Here we search 12 crystals that contain phosphorus for one whose Debye temperature comes to 242.2 K within 6.0 K. Calculations with PET-OMat-S in UPET are run for one candidate at a time.

We begin with what earlier calculations tell us: the mean nearest-neighbour distance of every candidate, shown in the table below.

| candidate | structure | mean nearest-neighbour distance (Å) |
|---|---|---|
| TiSnP2N6 | Imm2 | 1.72 |
| In5As3P2 | Imm2 | 2.61 |
| GeSnAsP | Cm | 2.56 |
| Al2SbP | P-4m2 | 2.49 |
| Al5GaSb3P3 | Cm | 2.47 |
| In4As3P | R3m | 2.64 |
| MgGeP2 | I-42d | 2.40 |
| In4SbAsP2 | Cm | 2.63 |
| Al4As2PN | R3m | 2.24 |
| Ga7Sb6P | R3m | 2.62 |
| AlGaBiP | Ima2 | 2.50 |
| Y2MgP2Br2 | R3m | 2.64 |

A useful guide here comes from earlier results for crystals that contain phosphorus. In these, a larger mean nearest-neighbour distance is mostly found together with a lower Debye temperature, and we chose candidates accordingly.

We start with AlGaBiP. Its Debye temperature is 257.0 K. That is too high. The next candidate should have a larger mean nearest-neighbour distance, so we choose GeSnAsP, with 2.56 Å, and obtain 264.0 K. Against the rule of thumb, GeSnAsP takes us further from the target. The mean nearest-neighbour distance is clearly not the whole story, but the search goes on. Since we are above the target, we look for a larger mean nearest-neighbour distance. For In5As3P2 it is 2.61 Å, and the result is 257.5 K. That lies above the target, so we move to In4As3P, which has a larger mean nearest-neighbour distance of 2.64 Å. The calculation gives 247.7 K. So this is the crystal that was sought, and the search ends at this point.